# Screening crystals of space group P3m1 for a set value of elastic constant C44

Using MACE-MPA-0 in MACE, we calculate the elastic constant C44 of 12 crystals of space group P3m1 one by one until one reaches 75.83 GPa within 3.00 GPa. For each candidate, the mean nearest-neighbour distance from earlier calculations is listed below.

| candidate | mean nearest-neighbour distance (Å) |
|---|---|
| Cd3TeSeS | 2.672 |
| Zn5HgTe6 | 2.701 |
| HfW2Mo3C6 | 2.190 |
| InCuPd | 2.662 |
| YScGaN3 | 2.254 |
| SrMgCuBi2 | 2.944 |
| Zn3CuO4 | 1.988 |
| AgAuPd2Sb2 | 2.836 |
| Al3NiCuPt | 2.537 |
| Ta3Nb4WC4 | 2.182 |
| Al3GaPN3 | 1.982 |
| CaTiSO2 | 2.137 |

For crystals of space group P3m1, earlier results link a larger mean nearest-neighbour distance mostly to a lower elastic constant C44. The next candidate is chosen accordingly.

Starting with InCuPd, we obtain an elastic constant C44 of 30.63 GPa. The value falls short, so we choose a smaller mean nearest-neighbour distance. YScGaN3, with 2.254 Å, gives 74.55 GPa. This crystal fits the target within tolerance, so the search stops here.